### On the biaxial strain in the (0001) plane required for a chosen minimum direct gap in MoSeS (P-6m2)

The task is to determine the biaxial strain in the (0001) plane that brings the minimum direct gap of MoSeS (P-6m2) to 0.996 eV ± 0.010 eV, by calculations with LDA in FLEUR. The crystal structures were relaxed beforehand with PBE+D3(BJ). Results can be obtained at -0.8, 0, +0.8 and +1.6 %, but not at intermediate settings.

At 0 %, the starting point, the result is 0.893 eV.

The result lies below the target. To learn which way to move, a second run is made at −0.8 %. It gives 0.994 eV.

The search ends here, after two runs. The result is within the tolerance.